Using VASP with PBE, a series of runs is made to locate the strain along [110] under uniaxial stress at which the density of TaFeSb (half-Heusler) matches 11.31 g/cm³ to within 0.01 g/cm³. The available runs are restricted to -3, -1.5, 0, +1.5 and +3 %.

The search begins at 0 %, where the value is 11.29 g/cm³. It is known that stretching a crystal usually lowers its density. With the present value too low, the search therefore moves to -3 %, which returns 11.41 g/cm³.

Since the target falls between the values at -3 % and 0 %, a run at -1.5 %, which sits between them, comes next. This gives 11.35 g/cm³. Linear interpolation between the results for -1.5 % and 0 % reaches the target of 11.31 g/cm³ at about -0.5 %, which is not an available setting. Neither neighbour lies within tolerance, and the nearer result is that of 0 %, at 11.29 g/cm³.